The question here is which of 11 crystals that contain magnesium has a maximum zone-centre phonon frequency without LO shift of 561 cm⁻¹, within 20 cm⁻¹, with the maximum zone-centre phonon frequency without LO shift calculated for one candidate at a time at the PW91 level in SIESTA.

The table below lists the bulk modulus of each candidate, taken from earlier calculations.

```
candidate          bulk modulus (GPa)
Mg3P2 (P-3m1)                      60
MgZnIn4O8 (F-43m)                 135
Mg2ZnCdO4 (P4mm)                  137
MgSnN2 (P3m1)                     109
Mg2CdSb2 (P-3m1)                   42
MgSnN2 (R3m)                      108
MgCdAsCl (P-6m2)                   44
Mg3TeSeS (P3m1)                    42
MgHg2N2 (P-3m1)                   102
MgGeN2 (R3m)                      121
KMgAs (P4/nmm)                     27
```

Since earlier results for crystals that contain magnesium show that those with a higher bulk modulus mostly have a higher maximum zone-centre phonon frequency without LO shift, the bulk modulus of each candidate offered a guide to where its maximum zone-centre phonon frequency without LO shift would lie.

Calculated first, MgHg2N2 has a maximum zone-centre phonon frequency without LO shift of 386 cm⁻¹. Too low a result leads next to Mg2ZnCdO4, whose bulk modulus of 137 GPa is higher, and the calculation gives 555 cm⁻¹. This value matches the target of 561 cm⁻¹ within the tolerance, so this crystal is the one sought.